Picking one of the crystals with the wurtzite structure by its band gap

Here the question was which of 10 crystals with the wurtzite structure reaches a band gap of 1.06 eV, to within 0.08 eV. The candidates were done one after another with PBE+D4 in CP2K.

Here is the mean nearest-neighbour distance of each candidate, taken from earlier calculations:

| candidate | mean nearest-neighbour distance (Å) |
|---|---|
| GaP | 2.357 |
| CdSe | 2.657 |
| CuI | 2.617 |
| InN | 2.177 |
| BP | 1.942 |
| InP | 2.556 |
| AlP | 2.359 |
| GaBi | 2.754 |
| AlN | 1.884 |
| AlSb | 2.662 |

For crystals with the wurtzite structure, earlier results suggest a trend: the mean nearest-neighbour distance and the band gap tend to move in opposite directions, so those with a larger mean nearest-neighbour distance mostly have a smaller band gap. This guides which one to pick. I started with GaP, which gives 1.38 eV. That is too high, so the next candidate should have a larger mean nearest-neighbour distance: AlP, with a mean nearest-neighbour distance of 2.359 Å. It gives 2.07 eV. This time the rule of thumb failed: AlP ended up further from the target. Clearly there is more to it than the mean nearest-neighbour distance, but the search continues. As the value exceeds the target, the next candidate should have a larger mean nearest-neighbour distance. This is CuI, at 2.617 Å, which gives 1.22 eV. A straight line through the last two results puts the target at a mean nearest-neighbour distance of about 2.666 Å. Of the crystals left, AlSb comes nearest (2.662 Å), and it gives 1.03 eV. This crystal is the answer, since its result is within the tolerance of the target.